## Finding the pressure that gives Si5Ge4Sn (R3m) a chosen lattice parameter c

At what pressure does the lattice parameter c of Si5Ge4Sn (R3m) reach 48.8094 Å, to within 0.0400 Å? We answer this with calculations using r2SCAN in VASP. Only the settings 0, 1, 2 and 4 GPa are open to calculation, and no values in between can be tried.

The search opens with a run at 2 GPa, which gives 48.6501 Å. So far the value is too low. Physics gives a clear hint here: pressure usually shortens the lattice parameters. Following that hint, we move to 0 GPa and obtain 49.0277 Å. A linear estimate from the last two runs puts the target near 1.2 GPa. The nearest setting we can use is 1 GPa, and it gives 48.8340 Å. This result lies within the tolerance, which completes the search.